We sought the strain along [010] under uniaxial stress at which the mean nearest-neighbour distance of MgSnO2 (Imma) reaches 2.067 Å within 0.001 Å, using PBE+D3(BJ) calculations in VASP. Calculations are available only at the following settings: 0, +0.5, +1 and +1.5 %.

We began at 0 %, which yields 2.057 Å. It is known that stretching a crystal usually moves its atoms apart. As the value so far was too low, the search moved to +0.5 %, where the result was 2.060 Å.

From a linear estimate based on the last two runs, the target should be reached near +1.67 %. The run at +1.5 %, the nearest available setting, gives 2.067 Å. The result is within the tolerance, so no further runs were required.